# Search over strain along [110] under uniaxial stress for a target volume per atom of TeSe (P4/mmm)

At which strain along [110] under uniaxial stress does the volume per atom of TeSe (P4/mmm) reach 26.306 Å³, within 0.010 Å³? PBEsol+SOC calculations in VASP answer this. Runs can be done only at -2.25, -1.5, -0.75 and 0 %.

Starting point: -0.75 %, giving 26.406 Å³. The value so far is too high. Since stretching a crystal usually gives it more volume, the next setting is -1.5 %, which gives 26.302 Å³. That meets the target 26.306 Å³ within the tolerance. Search complete after two runs. Between the runs, interpolation gives about -1.471 % for a value of exactly 26.306 Å³.